At what share of Cd replaced by Mg does the lattice parameter a of ZnCdO2 (P3m1) come to 3.3499 Å, to within 0.0060 Å? I looked for it with PBEsol, run in VASP 6.6.1. Any run would have to use one of 0, 25, 50, 75 and 100 %.

The first run, at 0 %, gives 3.3792 Å. Since the first run already used a setting at the end of the range, there was nowhere to go but back. Its value had been too high. I moved to 50 %. That run gives 3.3489 Å. That is close enough to the target of 3.3499 Å, and I stopped there.